The aim of this series of runs is to find the biaxial strain in the (010) plane at which the density of Ni4Si3Ge (Pm) reaches 6.741 g/cm³, within 0.009 g/cm³. Each run is a PBEsol calculation in VASP. Calculations in this data set can be run only at -3.6, -2.4, -1.2 and 0 %, and no intermediate settings are available.

The search begins at −2.4 %, where the result is 6.810 g/cm³.

The result up to here was too high. Given that stretching a crystal usually lowers its density, the appropriate next setting was −1.2 %, and it gave 6.746 g/cm³.

That result lies close enough to the target of 6.741 g/cm³, and no further runs were needed.